Which biaxial strain in the (11-20) plane brings the mean nearest-neighbour distance of Al2AsP (R3m) to 2.389 Å, within 0.003 Å? PBE+D4 calculations in CP2K 2026.2 give the answer. Runs are possible only at -3.6, -2.4, -1.2 and 0 %.

First run at -1.2 %: 2.369 Å.

The current result is too low. This points to 0 %, because stretching a crystal usually moves its atoms apart, and the run at 0 % gives 2.388 Å.

That is close enough to the target of 2.389 Å, and the search stops after two runs.